For Ca4As2O (I4/mmm), we look for the strain along [001] under uniaxial stress that gives a volume per atom of 22.48 Å³ (within 0.02 Å³). Calculations with PBEsol in VASP 6.6.1 will tell us. Keep in mind that we cannot pick any setting we like. Runs exist for -1, 0, +1 and +2 % and nothing else.

We start at 0 %. The result is 22.18 Å³. We are too low at the moment. Recall that stretching a crystal usually gives it more volume. This points us to +1 %, which gives 22.32 Å³. From a straight line through the last two results, we expect the target near +2.1 %. The nearest setting on offer is +2 %. There we get 22.47 Å³. That is within the tolerance, so the search ends.

Below, each run appears once, in the order in which it was made.

| strain (%) | volume per atom (Å³) |
|---|---|
| 0 | 22.18 |
| 1 | 22.32 |
| 2 | 22.47 |